Dependence of the effective hole mass of Sc3AlInN5 (R3m) on biaxial strain in the (0001) plane

To locate the biaxial strain in the (0001) plane that brings the effective hole mass of Sc3AlInN5 (R3m) to 0.635 mₑ (tolerance 0.005 mₑ), we carried out a series of r2SCAN calculations with VASP 6.6.1. Calculations are available only at the following settings: 0, +1, +2 and +3 %.

The first setting, +1 %, gives a value of 0.612 mₑ. This lies below the target. A second run at +2 %, needed to determine the direction of change, yields 0.619 mₑ.

The direction was correct but the step too small, and a further run at +3 % yields 0.637 mₑ. The tolerance is thus satisfied, and the search terminates after three runs.